This section describes a search for the pressure at which the calculated volume per atom of InAgPCl (P-6m2) equals 24.403 Å³ within 0.100 Å³. All runs used SCAN as implemented in VASP. Runs are available at 0, 2, 4 and 6 GPa and at no other settings.

A calculation at 0 GPa gives a value of 25.309 Å³. The current value is too high. As pressure lowers the volume per atom, the appropriate next setting is 4 GPa, and this yields 23.564 Å³. A straight line through the last two runs reaches the target at about 2.1 GPa. The nearest available setting is 2 GPa, which gives 24.356 Å³. As this falls within the tolerance, the search stops, having taken three runs in total.

All runs described above are summarised below, in the order in which they were performed.

```json
[
  {"pressure (GPa)": 0, "volume per atom (Å³)": 25.309},
  {"pressure (GPa)": 4, "volume per atom (Å³)": 23.564},
  {"pressure (GPa)": 2, "volume per atom (Å³)": 24.356}
]
```